At which biaxial strain in its plane does the band gap of InSe (single layer) come to 2.26 eV, within 0.02 eV? This is determined below with HSE06 in VASP. Prior to these calculations, the structures were relaxed with PBE. The settings considered here are restricted to -0.5, 0, +0.5 and +1 %.

The first run, at −0.5 %, yields 2.32 eV. The first calculation used the setting at one end of the range and gave a value above the target. The search was accordingly restricted to the remaining side, where +0.5 % yielded 2.14 eV. A linear estimate from the last two runs places the target near −0.17 %. The closest setting available is 0 %, and it yields 2.23 eV. The results for −0.5 % and 0 % lie on either side of 2.26 eV, and no other settings are available between them. Since both miss the tolerance, the search is concluded without success. The closer result, 2.23 eV, belongs to 0 %, and a linear estimate places the target near −0.17 %.

The following table gathers every run reported here, in order of execution.

```
strain (%),band gap (eV)
-0.5,2.32
0.5,2.14
0,2.23
```